The task is to find, among 9 films with (100) faces, one with an ionisation energy of 4.819 eV, to within 0.100 eV. Each candidate is calculated separately with rev-vdW-DF2 in CP2K 2026.2. All structures were first relaxed with PBE. Only then were the listed properties calculated, with a different method. The following table collects the band gap of the candidates from earlier calculations.

```
candidate          crystal structure             film  band gap (eV)
BaClF(100)                    P4/nmm            4.4 Å          5.359
Sr2ZrSnO6(100)                P4/mbm           11.6 Å          2.030
Si2Ge3Sn(100)                 Pmn2_1  8.2 Å, H-capped          1.232
YSc4N5(100)                     C2/m            9.4 Å          0.596
TlBiSeS(100)                    C2/m           22.6 Å          0.629
Al2In3Sb3As2(100)               Imm2            8.9 Å          0.738
Si2Ge2SnC(100)                  Imm2            3.8 Å          0.854
Al2InP3(100)                  Cmc2_1           12.0 Å          1.805
Al2O3(100)                      C2/m           17.4 Å          4.300
```

For films with (100) faces, previous results suggest a simple guide: where the band gap is larger, the ionisation energy is mostly higher as well. The candidates are picked with this in mind.

1. The search starts with Si2Ge2SnC(100), which gives 5.078 eV.
2. Since the result lies above the target, we turn to a crystal with a smaller band gap. This is YSc4N5(100), at 0.596 eV, and it gives 4.063 eV.
3. The result falls short, and the next choice is Al2In3Sb3As2(100), whose band gap of 0.738 eV is larger. It yields 4.748 eV.

This crystal is the one that was looked for, so the search ends here.